The aim is to find the pressure that brings the minimum direct gap of ZrTiS4 (P-3m1) to 0.551 eV, within 0.009 eV. We answer this with r2SCAN+D3(BJ) in VASP 6.6.1. The available settings are limited to 0, 0.5, 1, 1.5 and 2 GPa.

Our starting point is 1.5 GPa, with a result of 0.508 eV. The value falls short of the target. To find the direction, we run a second calculation at 2 GPa, which gives 0.472 eV. The last two runs define a straight line that meets the target at about 0.90 GPa. We therefore calculate at 1 GPa, the nearest option, which gives 0.549 eV. The search therefore ends after three runs, since the result falls within the tolerance.